AuC6 (P6/mmm): which pressure gives a lattice parameter a of 4.2449 Å, to within 0.0010 Å? Calculations with PBEsol in GPAW 26.7.0 should answer this. Possible settings for the runs: 0, 3, 6, 9 and 12 GPa only.

First run at 0 GPa: 4.2557 Å. The result is too high, and pressure usually shortens the lattice parameters. Moved to 3 GPa accordingly, which gives 4.2534 Å. From a linear estimate the target lies at about 14.1 GPa. The run at 12 GPa, as near as is available, gives 4.2285 Å. The last two runs, joined by a straight line, meet the target at roughly 6.1 GPa. Using 6 GPa, the nearest available, gives 4.2447 Å. This is close enough to 4.2449 Å, so the search ends here, after four runs.